**Finding a crystal among crystals that contain tantalum that has the wanted bulk modulus**

Which of these 9 crystals that contain tantalum has a bulk modulus of 183.3 GPa, within 4.0 GPa? The bulk modulus is calculated with PET-MAD-S 1.6 in UPET 0.3.1, one candidate at a time.

The table below lists the formation energy of each candidate, as found in earlier calculations.

| candidate | structure | formation energy (eV/atom) |
|---|---|---|
| TaMo | CsCl type | -0.21 |
| ZrTa3C2 | C2/m | -0.69 |
| TaSi4C5 | Imm2 | -0.17 |
| TaNb2Mo3 | P4/mmm | -0.13 |
| Hf6Ta | I4/mmm | 0.11 |
| TaWMoP3 | P3m1 | -0.68 |
| ZrTa4C5 | C2/m | -0.81 |
| TiTa2Nb3N6 | Cm | -1.29 |
| HfTa2CN2 | P3m1 | -1.18 |

Since earlier results for crystals that contain tantalum show a higher formation energy mostly going with a lower bulk modulus, the search follows that pattern when choosing candidates.

1. We start with ZrTa4C5, which gives 248.6 GPa.
2. Since that is too high, we pick TaMo, whose formation energy is higher at -0.21 eV/atom. Its result is 182.9 GPa.

So this is the crystal we were looking for.